## Exercise: screening crystals that contain sulfur for a target minimum direct gap

Problem: which of 11 crystals that contain sulfur has a minimum direct gap of 0.6 eV, within 0.1 eV? We calculate the minimum direct gap one candidate at a time, with PBEsol in CP2K. For each candidate, the formation energy is known from earlier work. We list them here.

| candidate | structure | formation energy (eV/atom) |
|---|---|---|
| Ba2CdHgS4 | Pmn2_1 | -1.3243 |
| Zn4TeSeS2 | P3m1 | -0.6391 |
| Ba2MgSO6 | Fm-3m | -2.1115 |
| In2HgS4 | spinel | -0.5423 |
| ZnCdSeS | P3m1 | -0.6244 |
| Al2Ag2SeS3 | C2 | -0.7188 |
| Pt2Sn2SeS7 | Cm | -0.4415 |
| Sn2SO5 | C2/m | -1.3505 |
| HfSnS4 | Pc | -0.8947 |
| Cs2HfS3 | P2_1/m | -1.5098 |
| TaCuS3 | Pnma | -0.8743 |

Among crystals that contain sulfur, a higher formation energy mostly goes with a smaller minimum direct gap. This is known from earlier results. It helps us choose the next candidate. Step 1: calculate Zn4TeSeS2. The result is 0.2 eV. We are below the target. We therefore move to a lower formation energy. The candidate HfSnS4 has -0.8947 eV/atom and gives 0.6 eV. That is close enough to 0.6 eV. This crystal is our answer.